Crystals of two elements: looking for a given effective hole mass

This search goes through 8 crystals of two elements to find one with an effective hole mass of 4.080 mₑ within 0.050 mₑ. Candidates are calculated one by one using mTASK in VASP 6.6.1. The geometries come from an earlier relaxation with r2SCAN+D3(BJ). Here are the band gaps of the candidates, all from earlier calculations.

| candidate | structure | band gap (eV) |
|---|---|---|
| HgSe | Pnma | 1.76 |
| SnF4 | C2/c | 4.86 |
| Se2C | Pnma | 3.08 |
| CS2 | Pnma | 3.95 |
| CO2 | Pnma | 9.92 |
| Te2C | Pnma | 1.42 |
| SnO | Pmn2_1 | 2.41 |
| HgS | Pnma | 2.38 |

The choice is guided by what earlier results show for crystals of two elements: where the band gap is larger, the effective hole mass is mostly larger as well.

Our first candidate, Te2C, gives an effective hole mass of 0.699 mₑ. Too low. We pick CO2, whose band gap is larger at 9.92 eV, and obtain 4.086 mₑ. This is the one we were looking for, found after two runs.